The question addressed here was at which biaxial strain in the (0001) plane the density of WMoN2 (P3m1) would equal 11.500 g/cm³ to within 0.030 g/cm³. It was answered with PBEsol calculations in VASP 6.6.1. The grid of settings comprised -4.5, -3, -1.5 and 0 % only.

Starting at 0 %, we obtained 11.059 g/cm³. The run so far had given a value that was too low. The next setting, -1.5 %, was taken on the side indicated because stretching a crystal usually lowers its density. It yielded 11.283 g/cm³. The straight line through the previous two runs crossed the target at about -3.0 %. At -3 %, the setting nearest to this, the value was 11.518 g/cm³. The result met the target of 11.500 g/cm³ within the tolerance, so no further runs were made.